Which of 13 crystals that contain tellurium has an effective electron mass of 0.81 mₑ, within 0.02 mₑ? The effective electron mass is calculated for one candidate at a time with rev-vdW-DF2 in VASP.

The band gap of each candidate is known from earlier calculations and is listed below.

| candidate | structure | band gap (eV) |
|---|---|---|
| W2TeS3 | C2/m | 0.656 |
| ZnSnTe2 | Pmn2_1 | 0.299 |
| Pb2TeSe | Pmn2_1 | 0.475 |
| WMoTeSe3 | C2/m | 0.690 |
| Pb3TeO6 | Cmcm | 0.918 |
| W3MoTe4S4 | Pm | 0.468 |
| Bi3Sb3Te3Se4S2 | P1 | 0.479 |
| Ga8Te2Se3S3 | Cm | 0.690 |
| Sc3SbTe4Se2 | Pm | 0.521 |
| GeBiSbTe4 | P2/m | 0.370 |
| TeBr2 | rutile | 0.642 |
| W3MoTeSe7 | P3m1 | 0.701 |
| TeH2O3 | P1 | 3.279 |

Among crystals that contain tellurium, a larger band gap has in earlier results mostly gone together with a larger effective electron mass. The search makes use of this tendency.

1. Pb3TeO6 is calculated first. Its effective electron mass is 0.73 mₑ.
2. The result is too low, so a crystal with a larger band gap is taken next: TeH2O3, with a band gap of 3.279 eV. It gives 0.81 mₑ.

Since the value is sufficiently close to the target of 0.81 mₑ, this is the crystal that was being looked for. The search required two runs.